My goal was to find, among 15 crystals that contain silicon, one whose volume per atom comes to 11.1 Å³ within 0.4 Å³. I ran MACE-MPA-0 calculations in MACE for one candidate at a time.

Here are the candidates with their mean atomic mass, which I had beforehand:

| candidate | mean atomic mass (u) |
|---|---|
| CeCu2SiGe (I4mm) | 73.6 |
| Ni2SiGe (Heusler) | 54.5 |
| Ta2MoSi6 (C222) | 69.6 |
| HfSi7C8 (R3m) | 29.4 |
| TaSiGe (Fdd2) | 93.9 |
| Co2PtIrSi4 (Pm) | 77.2 |
| Si8Ge7C (F-43m) | 46.6 |
| CoNi5Ir2Si8 (Pm) | 60.1 |
| Ti4Ni4Si3Ge (Pm) | 48.6 |
| NbSi2GeO8 (Pm) | 29.1 |
| Si2GeO6 (C2/c) | 25.0 |
| Ga4SiPb (R3m) | 85.7 |
| Hf3MoSi4 (Pm) | 93.0 |
| Ta3NiSi4 (Pm) | 89.2 |
| Ni2Pd2Si3Ge (Pm) | 60.9 |

Among crystals that contain silicon, a higher mean atomic mass has mostly gone with a larger volume per atom in earlier results. I let that steer which candidate to try.

The first candidate was CeCu2SiGe. Its volume per atom is 17.1 Å³. That was too high. I tried HfSi7C8 next, with a mean atomic mass of 29.4 u, which is lower, and found 11.2 Å³. So this one fits, and I did not need to look further.